### The thickness of a film with (001) faces that gives MgZn2O3 (Immm) a chosen band gap

Runs with PBE in SIESTA 5.4.2 determine the thickness of a film with (001) faces at which MgZn2O3 (Immm) has a band gap of 0.83 eV, within 0.03 eV. Runs are possible at 4.5, 9, 13.5 and 18 Å only.

The initial setting is 13.5 Å, and the result is 0.78 eV.

The value is too low, and a single run gives no direction, so the next run uses 9 Å. It yields 0.68 eV.

The direction was wrong. The next run, at 18 Å on the opposite side, gives 0.85 eV.

This result is close enough to 0.83 eV, and the search ends after three runs.